## A chosen mean nearest-neighbour distance for Nb3ReSe4S4 (P3m1), reached by varying the biaxial strain in the (0001) plane

We look for the biaxial strain in the (0001) plane that brings the mean nearest-neighbour distance of Nb3ReSe4S4 (P3m1) to 2.5039 Å (tolerance 0.0020 Å), calculating with r2SCAN+D3(BJ) in VASP. Only a fixed set of settings can be run here: -2, -1, 0, +1 and +2 %.

At 0 %, the result is 2.4887 Å. So far the result is too low. We know that stretching a crystal usually moves its atoms apart. That points to +1 %, which gives 2.4967 Å.

The last two runs, joined by a straight line, point to about +1.9 %. So the next run is at +2 %, the nearest setting available, and it gives 2.5051 Å. This meets the target, and we stop.